## A search among crystals of two elements for a chosen Fermi velocity

Calculations with BLYP in Quantum ESPRESSO 7.5 were made, one candidate at a time, to find which of 13 crystals of two elements reached a Fermi velocity of 1.878 ×10⁵ m/s, within 0.200 ×10⁵ m/s. The volume per atom of each candidate was already known from earlier calculations and is listed below.

| candidate | structure | volume per atom (Å³) |
|---|---|---|
| VN | rock salt | 9.1 |
| HfRu | CsCl type | 17.7 |
| AlC | P6_3/mmc | 12.1 |
| ZrN | rock salt | 12.6 |
| VB2 | P6/mmm | 8.1 |
| AlNi | CsCl type | 12.5 |
| NbC | P6_3/mmc | 13.7 |
| TiN | rock salt | 9.9 |
| HfN | rock salt | 12.1 |
| TiH2 | fluorite | 7.5 |
| TaC | P6_3/mmc | 13.6 |
| TiC | rock salt | 10.5 |
| MoB2 | P6/mmm | 9.2 |

For crystals of two elements, a larger volume per atom had mostly coincided with a higher Fermi velocity in earlier results, so candidates were selected with this in mind. Starting with HfN, the Fermi velocity was found to be 10.308 ×10⁵ m/s. The result was too high. A candidate with a smaller volume per atom was therefore chosen, TiH2 at 7.5 Å³, and it gave 1.819 ×10⁵ m/s. It was thus the crystal the search had aimed at, and no further candidates were examined.